### A wanted mean nearest-neighbour distance for Ni6Ir2Si7Ge (Pm) by adjusting the biaxial strain in the (001) plane

The question is which biaxial strain in the (001) plane gives Ni6Ir2Si7Ge (Pm) a mean nearest-neighbour distance of 2.3280 Å, with a tolerance of 0.0005 Å. SevenNet-l3i5 calculations in SevenNet settle it. Runs are restricted to -1, -0.5, 0, +0.5 and +1 %, and the search is confined to these settings.

The first run, at 0 %, gives 2.3310 Å. It is known that stretching a crystal usually moves its atoms apart. Because the current value is too high, the next run used -1 % and obtained 2.3265 Å. The last two runs, joined by a straight line, point to about -0.67 %. At -0.5 %, the nearest available setting, the result is 2.3290 Å. No available setting meets the tolerance. The target of 2.3280 Å falls between the results of the adjacent settings -1 % and -0.5 %, with -0.5 % the closer at 2.3290 Å. By linear interpolation the target would be reached at about -0.70 %.